What strain along [001] under uniaxial stress gives CdO (rock salt) the mean nearest-neighbour distance we are after

To find the strain along [001] under uniaxial stress at which CdO (rock salt) has a mean nearest-neighbour distance of 2.272 Å (within 0.005 Å), I did a series of PBEsol runs with the unnamed code. We can run at -4.5, -3, -1.5 and 0 %, but not at anything in between or beyond those.

I started at 0 %, which gave 2.345 Å. Because stretching a crystal usually moves its atoms apart, a value that is too high tells you which side of the range to search. I therefore went to −3 % and got 2.275 Å. That falls within the tolerance, so no further runs were needed.